Target mean nearest-neighbour distance of Al3GaO6 (R3) via control of share of Al replaced by In

Target: mean nearest-neighbour distance of Al3GaO6 (R3) equal to 1.94 Å, tolerance 0.01 Å. Variable: share of Al replaced by In. Method: vdW-DF-cx. Program: SIESTA. Runs are available only at the following settings: 0, 33.3, 66.7 and 100 %.

Run 1, at 100 %: 2.07 Å. The initial run, at the outermost available setting, gave a value that is too high. One side of the range is left. 33.3 % is tried next and yields 1.94 Å. The result agrees with the target of 1.94 Å within the tolerance. The search is complete after two runs.